At which biaxial strain in the (0001) plane does the minimum direct gap of MoTe2 (P6_3/mmc) come to 1.165 eV? We accept results within 0.009 eV. The calculations use r2SCAN+rVV10 in VASP 6.6.1. Only the following settings are possible for the runs: -3, -2, -1 and 0 %.

At 0 %, the first run gives 1.081 eV.

The search started at one end of the range, and the result was too low. That leaves only the settings on one side. I chose -1 % for the next run. The result was 1.166 eV.

So the target of 1.165 eV is met within the tolerance. It took two runs.

By interpolation between the runs, the exact target of 1.165 eV lies at about -0.99 %.